The task is to find, among 12 crystals that contain mercury, a crystal with a formation energy of −0.60 eV/atom, give or take 0.04 eV/atom. We compute the candidates one by one with PBE in VASP.

Here is the mean nearest-neighbour distance of each candidate, taken from earlier calculations.

```
candidate,structure,mean nearest-neighbour distance (Å)
Zn3HgSe2S2,Pmm2,2.43
MgHg4S5,R3m,2.56
Hg4Te3Se,R3m,2.82
GaHgO2,Cmmm,2.00
Zn2CdHgSe4,P3m1,2.54
ZnHg4Se5,I-4m2,2.65
Zn2Cd2HgSeS4,Cm,2.46
Al5Hg,P2/m,2.82
Hg4SeS3,C2/m,2.77
Mg2HgS3,P6_3mc,2.49
K2Hg3Ge2Se8,C2,2.56
Cd4Hg3Te6Se,R3m,2.83
```

For crystals that contain mercury, those with a larger mean nearest-neighbour distance mostly have a higher formation energy. We use this to choose the next candidate.

First candidate: Zn2CdHgSe4, with −0.53 eV/atom.

This is too high, so we pick a crystal with a smaller mean nearest-neighbour distance: Zn2Cd2HgSeS4, at 2.46 Å. It gives −0.57 eV/atom.

This crystal is the one we were looking for.